**Screening crystals of space group Cm for a target formation energy**

The task is to find, among 13 crystals of space group Cm, a crystal whose formation energy is -1.6762 eV/atom to within 0.0600 eV/atom. Each candidate is calculated separately using SevenNet 0.13.0 with SevenNet-l3i5. Before choosing, I collected the mean nearest-neighbour distance of each candidate from earlier calculations, as shown in the following table.

| candidate | mean nearest-neighbour distance (Å) |
|---|---|
| BaAg2GeSe3S | 2.531 |
| AlGaIn3As3N2 | 2.202 |
| MnCdTeSe | 2.644 |
| Zn2Al3InO8 | 1.929 |
| Al2GaAsP2 | 2.393 |
| Ga3InO6 | 1.907 |
| TiTa2NbC4 | 2.213 |
| AlIn4As4N | 2.428 |
| Fe3CoNiPd | 2.448 |
| MgCd2Cu2HgO6 | 2.068 |
| AlGa2Cd3Bi3Te3 | 2.779 |
| MnFe2Ni2Pd | 2.443 |
| GaAlP2 | 2.375 |

To choose the next candidate, I relied on earlier results for crystals of space group Cm: in these, a larger mean nearest-neighbour distance mostly comes with a higher formation energy.

First I calculated MgCd2Cu2HgO6, and the formation energy is -0.8918 eV/atom. Since the result is too high, I moved to Ga3InO6, whose mean nearest-neighbour distance is smaller at 1.907 Å. The result is -1.6861 eV/atom. This meets the target: Ga3InO6 gives -1.6861 eV/atom, after two runs in total.